Which of 10 crystals of space group P2_1/m has a longitudinal speed of sound of 4.6 km/s, to within 0.1 km/s? We calculate the longitudinal speed of sound for one candidate at a time, using PET-OMat-S in UPET.

From earlier calculations we already know the volume per atom of each candidate:

| candidate | volume per atom (Å³) |
|---|---|
| WMoSi4 | 13.624 |
| NaGeI3 | 41.810 |
| CoPtB2 | 9.399 |
| NiPdGe2 | 15.185 |
| CoPdB2 | 9.229 |
| HfTaSiGe | 16.946 |
| AgMo | 16.747 |
| CoNiB2 | 7.910 |
| Pd2SiGe | 15.886 |
| NbNi6Mo | 12.077 |

For crystals of space group P2_1/m, earlier results suggest that the longitudinal speed of sound is mostly lower where the volume per atom is larger. This is our guide in choosing the next candidate.

The first candidate is CoPdB2. Its longitudinal speed of sound comes out as 6.3 km/s.

That is too high, so we pick a crystal with a larger volume per atom: HfTaSiGe, whose volume per atom is 16.946 Å³. It gives 4.4 km/s.

A straight line through the last two results puts the target at a volume per atom of about 16.134 Å³. Of the crystals left, Pd2SiGe comes nearest, with 15.886 Å³, and it gives 4.9 km/s.

The result is above the target, so the next candidate should have a larger volume per atom. We choose AgMo, with 16.747 Å³, and get 4.6 km/s.

That is close enough to the target of 4.6 km/s, so the search ends with this crystal.